### Adjusting the biaxial strain in the (001) plane to reach a wanted strain normal to the plane in Mg4MnO5 (I4/mmm)

Our target is a strain normal to the plane of 0.8 % for Mg4MnO5 (I4/mmm), with a tolerance of 0.2 %. The quantity to vary is the biaxial strain in the (001) plane. Calculations are done with PBEsol in VASP 6.6.1. Only the settings -2, -1, +1 and +2 % are available for the calculations.

At −2 %, the calculation gives 1.6 %. We have a value that is too high. It is known that a crystal that is stretched in a plane usually gets thinner across it. That points the search toward +1 %. With +1 % we obtain −0.7 %.

A linear estimate from the last two runs gives about −1.0 %. The nearest setting we can use is −1 %. There the value is 0.8 %. The value matches the target within the tolerance. The search is complete after three runs.